Finding the strain along [001] under uniaxial stress that gives Ga2Au (antifluorite) a chosen c-axis phonon-limited resistivity at 300 K

The aim is to find the strain along [001] under uniaxial stress at which Ga2Au (antifluorite) has a c-axis phonon-limited resistivity at 300 K of 9.4 μΩ cm, to within 0.1 μΩ cm. Each trial setting is calculated with PBEsol using the unnamed code. Runs are available at -2.4, -1.2, +1.2 and +2.4 % and at no other settings.

At −1.2 %, the starting point, the calculation yields 9.8 μΩ cm. Since the result is above the target and one run gives no direction, we add a run at −2.4 %, which yields 10.1 μΩ cm. Drawing a straight line through the last two points puts the target near +0.4 %. We run the closest available setting, +1.2 %, and obtain 9.3 μΩ cm. The target is reached at +1.2 %, where the result is 9.3 μΩ cm. In total the search needed three runs.